This section asks what biaxial strain in the (100) plane brings the in-plane stress of BaSrZr2O6 (Amm2) to -5.2 GPa. A tolerance of 1.0 GPa applies, and the calculations use PBEsol in VASP 6.6.1. The accessible settings are limited to -3, -1.5, +1.5 and +3 %.

The initial run is made at +1.5 % and gives 4.5 GPa. The value so far is too high. It is known that more stretching needs more tensile stress. The next run therefore uses -1.5 %, which gives -5.7 GPa. The target of -5.2 GPa is thus met within the tolerance. The search ends after two runs. Between the runs, the value would equal -5.2 GPa at roughly -1.35 %.